The question is at which share of K replaced by Na the lattice parameter c of K2Ag4S3 (C2/m) reaches 11.2843 Å, within 0.0200 Å. I answer it with PBEsol calculations in VASP. For this check, calculations are possible at 0, 25, 50, 75 and 100 % only, and I cannot add intermediate settings.

The first run, at 0 %, gives 11.4275 Å.

The first run was at the end of the setting range, and its value was too high. With only one direction left, I moved to 25 %, which gave 11.3610 Å.

From the last two runs, a linear estimate points to about 54 %, so I chose 50 % as the nearest available setting. It gives 11.2795 Å.

The result is within tolerance of the target, so no further runs are needed. Total: three runs.